Our aim was to identify, among 10 crystals that contain hafnium, a crystal with a Debye temperature of 310.1 K to within 10.0 K. Each candidate's Debye temperature was calculated in turn with PET-OMat-S in UPET 0.3.1. As a starting point, the mean nearest-neighbour distance of each candidate, obtained in earlier calculations, is given in the table below.

```
candidate          mean nearest-neighbour distance (Å)
Hf2TiSi6 (C222)                                   2.61
HfTiGa4 (Pmmm)                                    2.64
HfTi7Si8 (Pm)                                     2.50
BaHfBiSb (R3m)                                    3.11
HfTiN (Pm)                                        2.15
Zr2Hf3TiN6 (P2/m)                                 2.24
HfIrSi2 (Pmma)                                    2.55
ZrHfN2 (I4_1/amd)                                 2.25
HfV2WN4 (P3m1)                                    2.13
Hf3N4 (Fd-3m)                                     2.12
```

For crystals that contain hafnium, previous results indicate that the Debye temperature tends to be lower where the mean nearest-neighbour distance is larger, and the choice of the next candidate followed this trend.

A first calculation, for ZrHfN2, yielded a Debye temperature of 519.3 K. This is too high, so we turned next to a crystal with a larger mean nearest-neighbour distance, namely HfTiGa4, whose mean nearest-neighbour distance is 2.64 Å. It gave 310.4 K. The search therefore stopped with this crystal as the one being looked for.